A search was made for the pressure at which the volume per atom of TiTaMo6 (P4/mmm) equals 15.935 Å³ to within 0.020 Å³, using PBE as implemented in VASP. Only the settings 0, 1.5, 3 and 6 GPa can be examined, as the runs are restricted to these values.

A first run at 0 GPa produces 16.039 Å³.

It is known that pressure lowers the volume per atom. As the result so far was too high, the search continued with 3 GPa, yielding 15.838 Å³.

A straight line through the last two results reaches the target at about 1.6 GPa. The nearest available setting is 1.5 GPa, which gives 15.937 Å³.

This lies within the tolerance, and the search ended there.